### Which of the crystals of space group I4/mmm has the maximum zone-centre phonon frequency without LO shift we are after?

Here the goal is a maximum zone-centre phonon frequency without LO shift of 163.6 cm⁻¹, to within 20.0 cm⁻¹, and the candidates are 9 crystals of space group I4/mmm. Using PBEsol in VASP 6.6.1, we calculate them one at a time. What we already know is the mean atomic mass of each crystal:

| candidate | mean atomic mass (u) |
|---|---|
| Sr2TiO4 | 41.01 |
| NbSi2 | 49.69 |
| ZrTa2 | 151.04 |
| NaGa4 | 60.38 |
| HfF2 | 72.16 |
| SrCu2Se2 | 74.53 |
| BaC2 | 53.78 |
| CaCd2 | 88.30 |
| Mg2HgO3 | 49.53 |

Earlier results for crystals of space group I4/mmm offer a useful guide: those with a higher mean atomic mass mostly have a lower maximum zone-centre phonon frequency without LO shift.

HfF2 goes first, and its maximum zone-centre phonon frequency without LO shift comes out at 472.9 cm⁻¹. The result is above the target, so we turn to a crystal with a higher mean atomic mass, namely CaCd2 (88.30 u), which gives 162.0 cm⁻¹. This crystal fits the target of 163.6 cm⁻¹, and the search ends here.